**Search among crystals that contain tantalum for a target effective electron mass**

The task is to find which of 15 crystals that contain tantalum has an effective electron mass of 0.680 mₑ, to within 0.100 mₑ. The effective electron mass is calculated for one candidate at a time with r2SCAN in GPAW. Previous calculations provide the minimum direct gap for each candidate, as follows.

| candidate | structure | minimum direct gap (eV) |
|---|---|---|
| TaSn2BiO6 | R-3 | 2.5 |
| TaSn2BiO6 | Fm-3m | 0.9 |
| YScTaNbO8 | P2 | 4.4 |
| ScTaO4 | I-4m2 | 3.5 |
| K3Ta2NbB2O12 | Amm2 | 3.0 |
| Y2TaNbO8 | P2 | 4.3 |
| Ta2O5 | Pbam | 3.5 |
| ScTa2AlO8 | P2 | 4.3 |
| La2ScTaO7 | Cmmm | 3.2 |
| LaTaPb2O6 | Fm-3m | 2.0 |
| TaAgN2 | R-3m | 1.5 |
| TaAlPb2O6 | Fm-3m | 3.2 |
| Lu2TaNbO8 | P2 | 4.1 |
| Na2TaNbS6 | R3 | 1.3 |
| YTaSiGeO8 | I-4m2 | 4.0 |

The selection draws on earlier results for crystals that contain tantalum, in which a larger minimum direct gap has mostly been accompanied by a larger effective electron mass.

First candidate: LaTaPb2O6, giving an effective electron mass of 0.305 mₑ. Next comes K3Ta2NbB2O12, chosen for its larger minimum direct gap of 3.0 eV because the last result was too low, and it yields 0.653 mₑ. That matches the target of 0.680 mₑ, so this is the crystal being looked for.